A search among crystals of space group Pmn2_1 that contain nitrogen for a given shear modulus

The task is to identify which of 10 crystals of space group Pmn2_1 that contain nitrogen has a shear modulus within 2 GPa of 44 GPa, calculating the shear modulus with MACE-MPA-0 in MACE for one candidate at a time.

Values of formation energy from earlier calculations are available for all candidates and are shown in the following table.

| candidate | formation energy (eV/atom) |
|---|---|
| ZrHfCN | -1.32 |
| HfTaN | -1.11 |
| Al2PN | -0.84 |
| AlGaPN | -0.49 |
| ZrHfN | -1.28 |
| Ga2PN | -0.23 |
| HfTiN | -1.28 |
| ScInN2 | -0.80 |
| ZrRuN | -0.64 |
| ZrVN | -0.99 |

Among crystals of space group Pmn2_1 that contain nitrogen, a higher formation energy has mostly gone with a lower shear modulus in earlier results, and the search uses this as a guide. The first candidate is Al2PN, with a shear modulus of 50 GPa. To bring the value down, ScInN2 is chosen for its higher formation energy of -0.80 eV/atom. It yields 43 GPa. With this result the crystal in question is found, after two runs.